To find a crystal with an estimated Vickers hardness of 18.19 GPa (tolerance 0.80 GPa) among 12 crystals of three elements, we calculated candidates individually with PET-OMat-S in UPET. Earlier calculations provide the bulk modulus for every candidate, as given below.

| candidate | structure | bulk modulus (GPa) |
|---|---|---|
| Al5GaN6 | R3 | 189 |
| Ga3In4P7 | R3m | 64 |
| B4PN3 | Amm2 | 266 |
| Si10GeC | Cm | 90 |
| Al3Sb2As | P3m1 | 53 |
| Al2SbP | P-4m2 | 63 |
| AlIn2As3 | I-4m2 | 54 |
| Al4PN3 | P-43m | 155 |
| Ga4SbAs3 | Amm2 | 54 |
| Si2GeC3 | P6_3mc | 195 |
| Ga2InN3 | P3m1 | 144 |
| Ga3InSb4 | P-43m | 42 |

Guided by earlier results for crystals of three elements, candidates were chosen on the basis that a higher bulk modulus mostly goes with a higher estimated Vickers hardness among them.

Starting with Ga3In4P7, we obtain an estimated Vickers hardness of 5.42 GPa. With the value below the target, we turned to Al4PN3, whose bulk modulus is higher at 155 GPa, giving 12.51 GPa. The result falls short of the target. Moving to a higher bulk modulus, we calculated Si2GeC3 (195 GPa) and obtained 25.13 GPa. Following the linear estimate of about 173 GPa for the bulk modulus, the next candidate was Al5GaN6 (189 GPa), which yields 18.25 GPa. Accordingly, this is the crystal being sought, found after four runs.